**Target mean nearest-neighbour distance among crystals of three elements**

We want to find, among 14 crystals of three elements, one with a mean nearest-neighbour distance of 2.4566 Å, give or take 0.0400 Å. Candidates are calculated one after another with LDA in CP2K 2026.2. The mean atomic mass of all candidates is already available, as shown in the following table.

| candidate | structure | mean atomic mass (u) |
|---|---|---|
| YScN2 | I4_1/amd | 40.5 |
| In5As3P2 | Imm2 | 86.1 |
| TiTeSe | P-3m1 | 84.8 |
| InBN2 | Cm | 38.4 |
| MnBi2Te4 | R-3m | 140.5 |
| MgCdS2 | P3m1 | 50.2 |
| ZnCd3Te4 | Cm | 114.1 |
| AlGaO3 | Cm | 28.9 |
| Zr2SeC | P6_3/mmc | 68.4 |
| Cd4TeSe3 | Cm | 101.8 |
| AlSbO3 | R3m | 39.3 |
| Ga3InS4 | P3m1 | 56.5 |
| SiGePb2 | Pmm2 | 128.8 |
| AlGa2As3 | Imm2 | 65.2 |

Previous results for crystals of three elements point to a trend: a higher mean atomic mass mostly comes with a larger mean nearest-neighbour distance. The search follows this trend.

We start with AlSbO3, which gives 1.8924 Å.

This is below the target, so we move to a crystal with a higher mean atomic mass, namely Cd4TeSe3 (101.8 u), which gives 2.6391 Å.

The linear estimate from the last two results is a mean atomic mass of about 86.5 u. The closest remaining candidate is In5As3P2, at 86.1 u, which gives 2.5638 Å.

From a straight line through the last two results, the mean atomic mass we want is about 63.7 u. The nearest remaining candidate is AlGa2As3 (65.2 u), giving 2.4336 Å.

This is the crystal we were looking for, so the search ends here.